Crystals of space group Pm that contain silicon: screening by longitudinal speed of sound

This entry searches 11 crystals of space group Pm that contain silicon for a longitudinal speed of sound of 4.36 km/s within 0.07 km/s. Each candidate is calculated in turn with SevenNet-l3i5 in SevenNet 0.13.0.

Candidates listed with their known mean atomic mass:

```
candidate     mean atomic mass (u)
Ta2W2Si7Ge                   83.23
HfTiMo2Si8                   53.58
ZrV3Si2Ge2                   55.69
Ni6Ru2Si3Ge                  59.27
NiPt3Si2Ge2                 105.67
Ni6Ir2Si3Ge                  74.46
VNi2Pd3Si2Ge                 68.49
Ni3PtSi3Ge                   66.01
Pd2PtRuSi4                   77.67
NiPt4W2Si5                  112.26
WSiC2                        58.99
```

The candidates are crystals of space group Pm that contain silicon. Earlier results for crystals of space group Pm that contain silicon indicate that a higher mean atomic mass mostly comes with a lower longitudinal speed of sound, and this guides which candidate is tried.

A first calculation for ZrV3Si2Ge2 yields 6.14 km/s. Above target, so a higher mean atomic mass is needed. NiPt4W2Si5, at 112.26 u, gives 4.40 km/s. With this result the crystal meets the target of 4.36 km/s, after two runs in all.